We have been determining, by calculation with PBEsol in the unnamed plane-wave code, which biaxial strain in the (0001) plane gives Ru (hcp) an electron mean free path at 300 K of 9.4 nm to within 0.1 nm. Our runs are restricted to -3, -2, -1 and 0 %, which means any answer must come from among these points.

We began at -3 % and obtained 10.1 nm. After the first run, made at an extreme of the range, came out too high, the direction of the search was fixed, and the following run at -2 % produced 9.8 nm.

From a linear estimate based on the last two runs we expected the target at about -0.7 %, so we ran at -1 %, the closest setting available, and obtained 9.4 nm. The result matches the target of 9.4 nm within the tolerance, and with three runs made the search was finished.